## MgGeN2 (R3m): determination of the biaxial strain in the (0001) plane required for a specified strain normal to the plane

We require the biaxial strain in the (0001) plane that brings the strain normal to the plane of MgGeN2 (R3m) to -0.5 % (tolerance 0.1 %). Runs were made with Quantum ESPRESSO at the PBEsol level. Runs are limited to -2.4, -1.2, +1.2 and +2.4 %, and no intermediate settings are available.

A first calculation at -1.2 % yields 0.5 %. The value so far is too high. Since a crystal that is stretched in a plane usually gets thinner across it, the next setting is +1.2 %, on the side this indicates. It gives -0.5 %. The result is within tolerance of the target of -0.5 %, and the search closes here.